**Picking from crystals with the cubic perovskite structure by lattice parameter a**

Candidates are 13 crystals with the cubic perovskite structure. Want lattice parameter a at 3.88 Å, within 0.08 Å. CHGNet 0.3.0 in the chgnet package, one at a time. Table of candidates with their known mean atomic mass:

```
candidate  mean atomic mass (u)
KCdI3                     106.4
BaTiO3                     46.6
CsMnF3                     49.0
BaCeO3                     65.1
MgNbO3                     33.0
CsPbBr3                   116.0
BaTaO3                     73.3
PbTiO3                     60.6
RbNbF3                     47.1
CsGeCl3                    62.4
PbZrO3                     69.3
YTiO3                      37.0
SrSnO3                     50.9
```

For crystals with the cubic perovskite structure, a higher mean atomic mass mostly goes with a larger lattice parameter a. That is from earlier results. We use it to pick the next candidate.

1. First candidate: KCdI3. Lattice parameter a: 6.00 Å.
2. The value is too high. With a lower mean atomic mass of 37.0 u, YTiO3 is next and gives 3.89 Å.

The crystal we looked for is found. The search ends.